Goal: among 10 crystals that contain sulfur, one with a shear modulus of 21.7 GPa, within 0.6 GPa. The shear modulus is calculated per candidate with Stillinger-Weber in LAMMPS. The table below lists the mean nearest-neighbour distance of each candidate from earlier calculations.

```json
[
  {"candidate": "Cd3HgTe3S", "structure": "Ima2", "mean nearest-neighbour distance (Å)": 2.657},
  {"candidate": "Hg4Te2SeS", "structure": "Aem2", "mean nearest-neighbour distance (Å)": 2.631},
  {"candidate": "Zn2Cd2HgSe3S2", "structure": "Cm", "mean nearest-neighbour distance (Å)": 2.473},
  {"candidate": "Zn3Cd3TeSe3S2", "structure": "P31m", "mean nearest-neighbour distance (Å)": 2.470},
  {"candidate": "Zn2Hg3Se2S3", "structure": "R3m", "mean nearest-neighbour distance (Å)": 2.450},
  {"candidate": "Zn3Cd2Se2S3", "structure": "Cm", "mean nearest-neighbour distance (Å)": 2.412},
  {"candidate": "Hg4Se3S", "structure": "P3m1", "mean nearest-neighbour distance (Å)": 2.594},
  {"candidate": "Zn2Hg4Te3S3", "structure": "P3m1", "mean nearest-neighbour distance (Å)": 2.561},
  {"candidate": "Zn4CdTe4S", "structure": "Imm2", "mean nearest-neighbour distance (Å)": 2.547},
  {"candidate": "Cd2HgSe2S", "structure": "I-4m2", "mean nearest-neighbour distance (Å)": 2.582}
]
```

Within crystals that contain sulfur, earlier results show that the shear modulus is mostly lower when the mean nearest-neighbour distance is larger. Candidates are chosen with this in mind. We start with Cd2HgSe2S and obtain a shear modulus of 29.2 GPa. The value is too high. Cd3HgTe3S, with a larger mean nearest-neighbour distance of 2.657 Å, comes next and gives 21.3 GPa. The result matches the target of 21.7 GPa, so this is the crystal sought. The search ends after two runs.